Our goal here: a mean nearest-neighbour distance of 1.7845 Å for TiSi2GeO8 (P-1), within 0.0010 Å, by choosing the right pressure. All runs are done with PBEsol in VASP 6.6.1. Runs can only be done at the following settings: 0, 4, 8, 12 and 16 GPa.

The first run, at 0 GPa, gives 1.7960 Å.

The result so far is too high. Since pressure usually brings the atoms closer together, the next run uses 8 GPa, which gives 1.7844 Å. That falls within the tolerance, so the search is finished.